The goal is the pressure that brings the mean nearest-neighbour distance of TiNb4C2N3 (R-3m) to 2.159 Å, with a tolerance of 0.001 Å. The runs use PET-OMAD-S in UPET. The available runs cover 0, 2.5, 5 and 7.5 GPa and no other settings.

At 0 GPa, the first calculation yields 2.169 Å.

Because pressure usually brings the atoms closer together, a result that is too high points to 5 GPa as the next setting. That run gives 2.159 Å. That is within the tolerance, which ends the search after two runs.